Matching a target effective hole mass within crystals of space group Pm

Which of 12 crystals of space group Pm reaches an effective hole mass of 0.08 mₑ? A deviation of up to 0.02 mₑ is accepted. The candidates are calculated one after the other, using LDA in PySCF. The calculations used structures relaxed earlier with rev-vdW-DF2.

Input data: the minimum direct gap of each candidate, from earlier calculations.

| candidate | minimum direct gap (eV) |
|---|---|
| Ge3SnO4 | 1.56 |
| Ge2Bi3SbTe8 | 0.43 |
| Ge7SnTe3Se5 | 0.49 |
| Sn4TeSeS2 | 0.76 |
| Ge4Se3S | 0.92 |
| Sn4SeS3 | 0.80 |
| SnPbSeS | 0.72 |
| Ge4SeS3 | 1.06 |
| Ge4TeSeS2 | 0.63 |
| Mo4Te5Se3 | 0.85 |
| Ge3SnSe4 | 0.76 |
| Sn4TeSe2S | 0.68 |

The choice of candidates relies on earlier results for crystals of space group Pm. There, the effective hole mass mostly rises with the minimum direct gap. Those with a larger minimum direct gap mostly have a larger effective hole mass. First, Ge4Se3S is tried. Its effective hole mass is 0.50 mₑ. Since the value is too high, Ge7SnTe3Se5 follows. Its minimum direct gap of 0.49 eV is smaller. The calculation gives 0.27 mₑ. The value lies above the target. So the next candidate should have a smaller minimum direct gap. Ge2Bi3SbTe8 is chosen, at 0.43 eV. Its result is 0.07 mₑ. This crystal is the one sought. The search ends after three runs.